The aim is to find the share of Al replaced by Pb at which LaAlO3 (R-3c) has a gap between filled and empty levels of 1.28 eV, to within 0.04 eV. Calculations use HSE06 in the unnamed plane-wave code. Structures used here come from earlier relaxations with r2SCAN. The setting can take the values 0, 7.14, 12.5 and 25 %, and runs at intermediate settings are not possible.

We start at 25 % and obtain 0.76 eV. Run one was made at the edge of the available settings. Its value was too low, which leaves settings on one side only. Setting 7.14 % comes next and gives 1.38 eV.

A linear estimate from the last two runs puts the target near 10.0 %. We run at 12.5 %, the closest available setting, and obtain 1.29 eV. This is within the tolerance, so the search stops here.

All runs so far are collected below in the order they were carried out.

| share replaced (%) | gap between filled and empty levels (eV) |
|---|---|
| 25 | 0.76 |
| 7.14 | 1.38 |
| 12.5 | 1.29 |